Which strain along [0001] under uniaxial stress gives GaBO3 (R-3c) the transverse strain we want

Here's the question. At what strain along [0001] under uniaxial stress does the transverse strain of GaBO3 (R-3c) reach 0.30 %, within 0.03 %? We answer it with PBEsol calculations in ABINIT. Runs are possible at -1.6, -0.8, +0.8 and +1.6 %. That's the full list.

First run: -0.8 %. Result: 0.15 %.

Right now we are too low. Here is the physics: a crystal that is stretched in one direction usually shrinks across it. That points to -1.6 %. The result is 0.30 %. 0.30 % at -1.6 %. That's close enough to 0.30 %, and we stop after two runs.